# The transverse strain of WMoSe4 (Pmmn) as a function of strain along [010] under uniaxial stress

Using GFN1-xTB in tblite, we look for the strain along [010] under uniaxial stress at which WMoSe4 (Pmmn) reaches a transverse strain of -0.048 %, allowing a deviation of 0.005 %. Runs exist for -1, -0.5, +0.5 and +1 % and for no other settings, so the question has to be answered on this grid.

The first run, at -1 %, gives 0.057 %.

As a crystal that is stretched in one direction usually shrinks across it, and the present value is too high, the search moves towards +0.5 %. With this setting we obtain -0.024 %.

The linear estimate from the last two runs is about +0.94 %. The nearest available setting is +1 %, and there the value is -0.050 %.

This result is close enough to the target of -0.048 %, and the search stops after three runs.